## Tuning the volume per atom of YB2 (P6/mmm) by biaxial strain in the (10-10) plane

Using WC in Quantum ESPRESSO 7.5, we looked for the biaxial strain in the (10-10) plane at which the volume per atom of YB2 (P6/mmm) comes to 11.746 Å³, allowing a deviation of 0.030 Å³. The available runs are restricted to -1.5, -0.75, 0, +0.75 and +1.5 %, and intermediate settings were not computed.

We started at -1.5 %, which gives 11.592 Å³. It is known that stretching a crystal usually gives it more volume. As the value so far is too low, the search turned to 0 %, where the result was 11.879 Å³. The last two runs, joined by a straight line, suggest roughly -0.70 %, and the nearest setting we could use, -0.75 %, yields 11.734 Å³. That is close enough to the target, 11.746 Å³, and the search stops here after three runs.

The table below lists all runs described above, in the order in which they were made.

| strain (%) | volume per atom (Å³) |
|---|---|
| -1.5 | 11.592 |
| 0 | 11.879 |
| -0.75 | 11.734 |